At which biaxial strain in the (100) plane does the minimum direct gap of GaInS3 (C2/m) come to 0.599 eV, within 0.020 eV? Calculations with PBE, carried out in VASP, are used to answer this. Calculations can be carried out only at the following settings: -2, -1, 0, +1 and +2 %.

The initial calculation at 0 % yields 0.668 eV. The value is too high, but the direction in which to move is not yet known. A second run is therefore made at −1 %, giving 0.761 eV.

Drawing a straight line through the last two points puts the target near +0.7 %. The next run is therefore made at +1 %, the nearest available setting, and gives 0.594 eV. The target is thus met within the tolerance, and the search concludes after three runs.